## Locating a wanted mean nearest-neighbour distance among crystals that contain niobium

The search covers 11 crystals that contain niobium and seeks a mean nearest-neighbour distance of 2.86 Å, within 0.03 Å, using SevenNet-0 in SevenNet 0.13.0 for one candidate after another.

The table below gives the known mean atomic mass for all candidates.

| candidate | structure | mean atomic mass (u) |
|---|---|---|
| Nb3CoPd2Ge3 | Amm2 | 85 |
| HfNb4C2N3 | R3m | 62 |
| Li4TiNb3 | Im-3m | 44 |
| NbAg | WC type | 100 |
| Nb7Cu6 | R-3m | 79 |
| NbMo | CsCl type | 94 |
| Ca2ScNbO6 | P4/mmm | 31 |
| Nb2WCN2 | P3m1 | 68 |
| NbAlRu2 | P4/mmm | 81 |
| Na2TaNbO6 | Amm2 | 42 |
| NbVAg2O6 | Fm-3m | 46 |

The search relies on a trend from earlier results for crystals that contain niobium: where the mean atomic mass is higher, the mean nearest-neighbour distance is mostly larger as well.

The search starts with NbVAg2O6, whose mean nearest-neighbour distance comes out at 2.10 Å. The result falls short of the target. The search moves to a higher mean atomic mass and takes NbAg (100 u), which gives 2.86 Å. The search ends here, after two runs, with this crystal as the answer.